## Searching crystals with the wurtzite structure for a wanted cohesive energy

Which of 13 crystals with the wurtzite structure has a cohesive energy of 5.237 eV/atom, within 0.100 eV/atom? We calculate the cohesive energy for one candidate at a time, with r2SCAN in VASP. The table below lists the mean nearest-neighbour distance of every candidate, taken from earlier calculations.

```
candidate	mean nearest-neighbour distance (Å)
GaP	2.36
MgO	1.97
AlN	1.89
AlP	2.37
BeO	1.64
GaAs	2.45
BP	1.96
AlAs	2.46
MgSe	2.57
GaN	1.95
BAs	2.07
BSb	2.27
AlSb	2.67
```

In earlier results for crystals with the wurtzite structure, the cohesive energy mostly falls as the mean nearest-neighbour distance rises, so a larger mean nearest-neighbour distance points to a lower cohesive energy. This guides our choice.

1. First comes MgO: 5.130 eV/atom.
2. Too low. We pick a crystal with a smaller mean nearest-neighbour distance, BP (1.96 Å), and get 5.254 eV/atom.

This crystal meets the target within the tolerance, and the search ends after two runs.